The search is for one of 8 films that contain mercury with a surface energy of 0.604 J/m², give or take 0.008 J/m². Each candidate is calculated in turn with PET-OMAD-S+D3(BJ) in UPET 0.3.1.

From previous calculations, the candidates have these values of mean nearest-neighbour distance:

```
candidate	crystal structure	film	mean nearest-neighbour distance (Å)
ZnCdHgS3(010)	Imm2	7.9 Å	2.37
MgZnHgS3(11-20)	P3m1	4.0 Å	2.28
Hg3TeS2(11-20)	P3m1	6.4 Å	2.53
ZnCdHgTe3(100)	Imm2	9.0 Å	2.67
Zn3Hg2Te5(100)	I-4m2	6.6 Å	2.64
ZnCd3HgTe5(010)	Cm	6.8 Å	2.69
Hg5Te2Se2S(11-20)	R3m	8.8 Å	2.60
Mg3Zn2HgO6(100)	C2	4.9 Å	1.91
```

Among films that contain mercury, a larger mean nearest-neighbour distance has mostly gone together with a lower surface energy in earlier results. That helps decide which candidate to try.

The search begins with Hg3TeS2(11-20), giving 0.401 J/m².

The result is below the target, so we turn to a crystal with a smaller mean nearest-neighbour distance, namely ZnCdHgS3(010) (2.37 Å), which gives 0.602 J/m².

With this result, the search is over: this is the crystal we wanted, found after two runs.